I looked for the number of layers at which the minimum direct gap of PtS2 (CdI2 type) reaches 1.79 eV, within 0.08 eV, by calculating it with GLLB-SC in GPAW. Before these calculations, I relaxed all structures with rev-vdW-DF2. Only 1, 2, 3 and 4 layers can be used as settings.

I started at 1 layer, which gives 2.95 eV.

First run: an extreme setting, and the value is too high. There is nothing further out in that direction, so the search moves the other way. 2 layers gives 1.80 eV. This falls within the tolerance, which ends the search after two runs.